**The transverse speed of sound of crystals of space group Pm: looking for a match**

Using MACE-MPA-0 in MACE, we calculate the transverse speed of sound of 10 crystals of space group Pm, one at a time, until we find one at 1.20 km/s within 0.05 km/s. From earlier calculations, we already know the volume per atom of each candidate. The table below lists these values.

| candidate | volume per atom (Å³) |
|---|---|
| ZrPd3Si2Ge2 | 16.745 |
| Ge2BiSb3Te8 | 30.880 |
| NiAu2PtSi4 | 16.560 |
| Fe5Ni4Pt3 | 12.784 |
| Pt3Ir5WMo7 | 15.013 |
| TiRuWN3 | 10.120 |
| PtIr3Si2Ge2 | 15.369 |
| CoNi2Cu3Sn2 | 13.474 |
| Ag2PdSn | 18.362 |
| In4As3P | 28.870 |

When choosing among crystals of space group Pm, it helps that a larger volume per atom has mostly gone with a lower transverse speed of sound in earlier results for such crystals. We let this guide the search. We begin with TiRuWN3, which gives 2.73 km/s. That is too high, so next we take a crystal with a larger volume per atom: In4As3P, whose volume per atom is 28.870 Å³. It gives 2.16 km/s. The result is above the target. We therefore move to a larger volume per atom and try Ge2BiSb3Te8 (30.880 Å³), which gives 1.19 km/s. With that, this crystal meets the target of 1.20 km/s, and no further candidates need checking.